Calculations with PBEsol+D3(BJ) in GPAW are used to find at which biaxial strain in the (100) plane the minimum direct gap of SiGeO4 (P2_12_12) comes to 2.66 eV, within 0.05 eV. Structural relaxation preceded these calculations and was done with PBEsol. Runs could be performed at -1.2, 0, +1.2 and +2.4 % and at no other settings.

The first run, at 0 %, gives 3.31 eV.

With the result too high and no direction yet known, a second run is made at +2.4 %, giving 2.64 eV. Since this is within the tolerance of the target value, the search was complete after two runs.